Selecting from crystals that contain manganese by maximum instantaneous d-shell moment

Which of 13 crystals that contain manganese has a maximum instantaneous d-shell moment of 4.8 μB, within 0.1 μB? The maximum instantaneous d-shell moment is calculated for one candidate at a time with PBEsol+DMFT in w2dynamics 1.1.5 on the bands of Quantum ESPRESSO 7.5. Prior to these calculations, all structures were relaxed using r2SCAN. The DMFT results are for the paramagnetic state at 600 K. Previous calculations give the following maximum lasting d-shell moments for the candidates.

| candidate | max. lasting moment of a d shell (μB) |
|---|---|
| MnCo5Ni2 (I4/mmm) | 3.203 |
| MnCo2Sb (Heusler) | 3.603 |
| MnGa2 (P4/mmm) | 1.511 |
| MnCrCo2Ge2 (P-3m1) | 3.197 |
| VMnGaNi (F-43m) | 0.516 |
| Mn3WO6 (R-3) | 4.825 |
| La2MnGaO6 (R-3) | 3.839 |
| MnPt2Sn (Heusler) | 3.922 |
| Mn5C2 (C2/c) | 0.701 |
| TiV3Mn8 (P-4m2) | 0.461 |
| TiMnInPt (F-43m) | 3.293 |
| Mn2C (I4/mcm) | 1.033 |
| Mn2CdSe2S (Imm2) | 4.807 |

For crystals that contain manganese, previous results indicate that the maximum instantaneous d-shell moment is mostly larger where the maximum lasting d-shell moment is larger. The choice of candidates is guided accordingly.

VMnGaNi is calculated first. Its maximum instantaneous d-shell moment is 2.0 μB. Being too low, the last result points to a larger maximum lasting d-shell moment. Mn3WO6, with 4.825 μB, is calculated next and gives 4.8 μB. With this result inside the tolerance, the crystal is identified and the search stops.